Using VASP 6.6.1 and PBEsol, we sought the strain along [0001] under uniaxial stress at which the minimum direct gap of Ga3InO6 (R3) comes to 2.242 eV, with a tolerance of 0.008 eV. We can run at -1.5, -0.75, 0, +0.75 and +1.5 % and at no other setting.

A first calculation at 0 % yields 2.282 eV.
That is too high, and one run does not show which way to go, so a second run follows at +0.75 %. It gives 2.240 eV.
The result is within tolerance, which ends the search after two runs.
Interpolation between the runs gives about +0.714 % for exactly 2.242 eV.